The question here is at which pressure the Fermi velocity of TaNbC2 (R-3m) reaches 7.541 ×10⁵ m/s, within 0.006 ×10⁵ m/s. We answer it with AM05 calculations in VASP 6.6.1. Only the settings 0, 1.5, 3 and 6 GPa were available for the runs.

At 0 GPa, the starting point, the result is 7.493 ×10⁵ m/s. The starting setting was at one end of the range, and the value it produced is too low. This leaves only settings on one side to try. We therefore continue with 3 GPa, which yields 7.554 ×10⁵ m/s. The target is enclosed by the runs at 0 GPa and 3 GPa. A run at 1.5 GPa, between these two, yields 7.524 ×10⁵ m/s. No setting among those available is within the tolerance. The results for the neighbouring settings 1.5 GPa and 3 GPa enclose the target of 7.541 ×10⁵ m/s, and the nearer one is 3 GPa with 7.554 ×10⁵ m/s. If the result varies linearly between them, the target corresponds to about 2.4 GPa.